Which of 9 crystals that contain yttrium has a formation energy of −0.68 eV/atom within 0.09 eV/atom? Candidates calculated in turn with PBE using VASP 6.6.1.

Mean atomic mass of each candidate, already known:

| candidate | structure | mean atomic mass (u) |
|---|---|---|
| Cs2YAuI6 | P4/mmm | 131.3 |
| YPO4 | I4_1/amd | 30.6 |
| YAl2BSb4 | P3m1 | 80.1 |
| YPt2Sn2 | I4/mmm | 143.3 |
| YGa2 | P6/mmm | 76.1 |
| YAl2InO6 | Imm2 | 35.4 |
| SrYTaZnO6 | F-43m | 51.9 |
| YAl6InO12 | P1 | 27.9 |
| YScAlN3 | Imm2 | 33.8 |

Guide for the search: in earlier results for crystals that contain yttrium, formation energy mostly rises with mean atomic mass, a higher mean atomic mass going with a higher formation energy. Began with YPO4, which gives −3.06 eV/atom. To bring the result up, Cs2YAuI6 is calculated next, with a higher mean atomic mass of 131.3 u. It gives −1.26 eV/atom. Below target, so higher mean atomic mass next: YPt2Sn2, mean atomic mass 143.3 u, gives −0.62 eV/atom. Accepted as the crystal looked for. Total: three runs.